Which of 10 crystals that contain yttrium has a band gap of 3.6 eV, within 0.1 eV? We calculate the band gap for one candidate at a time with revPBE in FLEUR. Structure relaxation was done with PBE prior to the calculations listed here.

The table lists the mean atomic mass of each candidate. These values are already known.

```
candidate           mean atomic mass (u)
YS (rock salt)                     60.48
La2LuYO6 (P3m1)                    63.77
YScO3 (P3m1)                       36.37
Y2O3 (P-3m1)                       45.16
YNi2 (cubic Laves)                 68.76
LuYIr6B4 (P6/mmm)                 121.70
YGa2N3 (Cmcm)                      45.06
YZnSn (Imma)                       91.00
GdYO2 (R3m)                        69.54
Y2ScAlN4 (P2/m)                    38.22
```

The choice follows a trend seen in earlier results for crystals that contain yttrium. When the mean atomic mass is higher, the band gap is mostly smaller.

Candidate 1 is YZnSn, with a result of 0.0 eV. Too low. We pick a candidate with a lower mean atomic mass, Y2ScAlN4 (38.22 u). The result is 0.3 eV. Below the target, so we move to a lower mean atomic mass. YScO3 has 36.37 u and gives 3.6 eV. This crystal meets the target of 3.6 eV. The search ends here.